Our question: at what share of Pt replaced by Zr does the lattice parameter a of PtSi (Pnma) reach 5.642 Å, within 0.004 Å? We answer it with HSEsol calculations in the unnamed code. Our choice is limited to 0, 6.25, 12.5 and 25 %. Any other setting is outside what we can compute.

We start at 0 %. The result is 5.554 Å. We started at the extreme setting. The value was too low. So we can only move in one direction, and 12.5 % comes next. It gives 5.578 Å. Right direction, too small a step. We continue to 25 %. There the value is 5.642 Å. This is within the tolerance, and the search ends. In total we made three runs.